## A target surface energy among films that contain sulfur

The goal is to find, among 12 films that contain sulfur, one with a surface energy of 0.50 J/m² to within 0.02 J/m². We compute the surface energy candidate by candidate, using PET-OMAD-S in UPET 0.3.1.

Here is the mean nearest-neighbour distance for every candidate, taken from earlier calculations:

```
candidate	crystal structure	film	mean nearest-neighbour distance (Å)
Mg2SeS(100)	Pmmn	3.8 Å	2.4103
ZnIn4P4S(11-20)	R3m	8.2 Å	2.4466
AgGaS2(110)	I-42d	5.9 Å	2.2792
SnPb4Te2S3(010)	I4mm	12.5 Å	2.8148
CdHgSeS(11-20)	R3m	6.5 Å	2.5135
In2S3(10-10)	R-3c	7.6 Å	2.4766
TiS(10-10)	NiAs type	5.6 Å	2.3965
Zn2Cd3Se2S3(11-20)	R3m	8.1 Å	2.3819
CdSiCS(11-20)	P3m1	8.3 Å	2.0351
MgCd3Te2S2(11-20)	R3m	4.3 Å	2.5427
SnSb2Te2S2(10-11)	R-3m	3.5 Å	2.6591
Cd5Se2S3(100)	I-4m2	6.3 Å	2.5086
```

Because earlier results for films that contain sulfur show a larger mean nearest-neighbour distance mostly paired with a lower surface energy, the mean nearest-neighbour distance guides which candidate to try.

The first candidate is AgGaS2(110), and it gives 0.42 J/m².

Below the target. Next is CdSiCS(11-20), whose mean nearest-neighbour distance is smaller at 2.0351 Å, giving 0.49 J/m².

So the search is over, since this crystal is the one being looked for.